This part of the data set records a search for the share of In replaced by Ga that brings the lattice parameter c of In8SbAsP6 (Cm) to 7.22 Å, to within 0.04 Å, using calculations with PBE in VASP 6.6.1. Because runs are possible only at 0, 25, 62.5, 75 and 100 %, any setting outside this list lies beyond what the data set can address.

At 25 %, the starting point, the calculation yields 7.30 Å. The value is above the target. Since one run alone does not tell in which direction to go, a second one follows at 75 %, giving 7.03 Å. The results at 25 % and 75 % bracket the target. The next calculation is therefore done at 62.5 %, in between, and yields 7.10 Å. Between the neighbouring settings 25 % and 62.5 % the result passes the target of 7.22 Å, but neither of them lands within the tolerance, and no setting satisfies the search. The nearest result belongs to 25 %, with 7.30 Å. Interpolating linearly between the two gives an estimate of about 40 %.